**Target transverse speed of sound search across crystals that contain nitrogen**

We search 12 crystals that contain nitrogen for one with a transverse speed of sound of 4.631 km/s, give or take 0.100 km/s, running PET-OMat-S in UPET 0.3.1 for one candidate at a time. For each candidate, the volume per atom is already known from earlier calculations. The table collects these values.

| candidate | structure | volume per atom (Å³) |
|---|---|---|
| NaTiIN | R3m | 18.734 |
| Ti7C3N4 | I4mm | 9.858 |
| VMoN2 | P-6m2 | 9.421 |
| VMoN2 | Pmm2 | 9.417 |
| ScTiN2 | P4/mmm | 10.532 |
| Sc2AlGaN4 | P-1 | 10.427 |
| Zr2Hf2TiN5 | R-3m | 11.482 |
| Ta2W4CN5 | Cm | 10.612 |
| Mn6PtIrN2 | P4/mmm | 11.774 |
| YNbN2 | P6_3/mmc | 12.327 |
| Hf3Ti2WN6 | Pm | 10.775 |
| NbVCN | Pmm2 | 10.181 |

The choice follows a trend from earlier results: in crystals that contain nitrogen, the volume per atom and transverse speed of sound mostly move in opposite directions, so a larger volume per atom points to a lower transverse speed of sound.

We start with NaTiIN and get 2.571 km/s. Too low. We pick YNbN2 with a smaller volume per atom of 12.327 Å³ and obtain 4.644 km/s. This crystal is the one the search looks for, so it stops here.